## Screening crystals that contain silicon for a required density

The task is to find which of 10 crystals that contain silicon has a density of 5.4 g/cm³, within 0.2 g/cm³. The density is computed with PBE in GPAW, one candidate at a time. The candidates and their known mean atomic mass are listed below.

```
candidate      structure  mean atomic mass (u)
ZnNi3Si            Pm-3m                 53.91
Si3Ge4C               Pm                 48.35
Li3SiC2             Imm2                 12.15
TaSiGe4Pb2         P-42m                114.24
TiSi3O8               C2                 21.68
Pd4Si3Ge2           Amm2                 72.80
SiGe3              P-6m2                 61.49
MnHgSi      half-Heusler                 94.54
TiSi2SnO8             Pm                 29.23
Si3GeSn2N8            Pm                 36.17
```

In earlier results for crystals that contain silicon, candidates with a higher mean atomic mass mostly showed a higher density. That trend guides the selection here.

The calculation for Li3SiC2, our first candidate, returns 1.3 g/cm³. That is below the target, so the next candidate should have a higher mean atomic mass: Pd4Si3Ge2, whose mean atomic mass is 72.80 u. It gives 7.5 g/cm³. A straight line through the last two results suggests a mean atomic mass near 52.26 u. ZnNi3Si, at 53.91 u, is the nearest remaining candidate and yields 6.1 g/cm³. According to a straight line through the two most recent results, the target corresponds to a mean atomic mass of about 44.47 u. The candidate closest to this value is Si3Ge4C, with 48.35 u, and it produces 4.2 g/cm³. The search ends without a result. Its guiding rule points to a mean atomic mass in the range 48.35 u to 53.91 u, but the list of untried candidates contains nothing in that range. For reference, the closest value obtained was 6.1 g/cm³, for ZnNi3Si.